This search finds the pressure that gives Nb3Sn (Cu3Au type) a lattice parameter a of 4.2002 Å, within 0.0020 Å. Each run is an r2SCAN calculation in GPAW 26.7.0. The accessible settings are limited to 0, 1.5, 3 and 6 GPa.

Starting at 0 GPa, the value is 4.2124 Å. It is known that pressure usually shortens the lattice parameters. The value so far is too high, so the search continues with 1.5 GPa, which yields 4.2000 Å. The value falls within the tolerance, and no further runs are needed.